**Finding the thickness of a film with (001) faces that gives CoSi (P2_13) the wanted surface energy**

So here's the problem: for CoSi (P2_13), what thickness of a film with (001) faces gives a surface energy of 0.956 J/m², to within 0.006 J/m²? We'll work it out with CHGNet 0.3.0 calculations in the chgnet package. Runs exist for 4.4, 6.6, 8.9 and 11.1 Å. Those are the only settings we can pick from.

At 11.1 Å, the first calculation comes out at 0.935 J/m². So the opening run was at the edge of the range, and it gave too low a value. There is no room to go further out, which means every remaining candidate is on one side. We take 6.6 Å next and get 0.955 J/m². That is within the tolerance, so the search ends here, after two runs.